Finding the pressure that gives Ti4CdP4S (I4/mmm) a chosen density of states near the Fermi level

The goal here is to find the pressure at which Ti4CdP4S (I4/mmm) has a density of states near the Fermi level of 0.55 states/eV per atom, within 0.01 states/eV per atom. We answer this with TPSS, using Quantum ESPRESSO. The crystal structures were relaxed beforehand with PBEsol, a different method from the one used for these calculations. Calculations are available at 0, 4, 8 and 16 GPa and at no other settings.

As a starting point, we take 0 GPa. The result is 0.70 states/eV per atom.

The first run was made at an extreme setting, and the result was above the target. This leaves settings on one side only. We therefore try 4 GPa next and obtain 0.64 states/eV per atom.

A linear estimate from the last two runs puts the target near 10.0 GPa. The nearest setting we can use is 8 GPa. It gives 0.60 states/eV per atom.

The last two runs define a straight line, which crosses the target at about 13.0 GPa. At 16 GPa, the nearest available setting, the result is 0.55 states/eV per atom.

This meets the tolerance, and the search finishes.